**Finding the biaxial strain in the (001) plane that gives Mg2ZnCd4HgTe8 (Imm2) a chosen density**

Let me now determine at which biaxial strain in the (001) plane the density of Mg2ZnCd4HgTe8 (Imm2) equals 5.26 g/cm³ to within 0.01 g/cm³. I calculate it with PBE, running the unnamed code. My calculations are limited to the following settings: -1, 0, +1 and +2 %.

My first calculation is at -1 %. It gives 5.34 g/cm³. I have a value that is too high. Because stretching a crystal usually lowers its density, the next setting to try is +1 %, and it yields 5.26 g/cm³. That is within the tolerance, so I stop here.